# Finding the biaxial strain in the (010) plane at which TaReMo2S8 (Pmm2) reaches a given band gap

At which biaxial strain in the (010) plane does the band gap of TaReMo2S8 (Pmm2) come to 0.443 eV, to within 0.008 eV? We answer this question with LDA calculations in SIESTA 5.4.2. The crystal structures used here had previously been relaxed with PBE+D3(BJ). The admissible settings for a run are -1, 0, +1 and +2 %. No other values can be treated.

A first calculation at +2 % gives a value of 0.417 eV. The first run was placed at one end of the range of settings, and its result came out too low. Only settings on one side are left to try, so the search moves to 0 %, which gives 0.486 eV. From a linear estimate based on the last two runs, the target should be reached at about +1.2 %. The run at +1 %, the nearest possible setting, gives 0.459 eV. We conclude that the target of 0.443 eV cannot be met with the available settings. It falls between the results for +1 % and +2 %, neighbours in the list, and both miss the tolerance. The closest result, 0.459 eV, belongs to +1 %. A linear fit between the two points reaches the target at about +1.4 %.

The table that follows records each of the preceding runs, listed in the order in which they were carried out.

```json
[
  {"strain (%)": 2, "band gap (eV)": 0.417},
  {"strain (%)": 0, "band gap (eV)": 0.486},
  {"strain (%)": 1, "band gap (eV)": 0.459}
]
```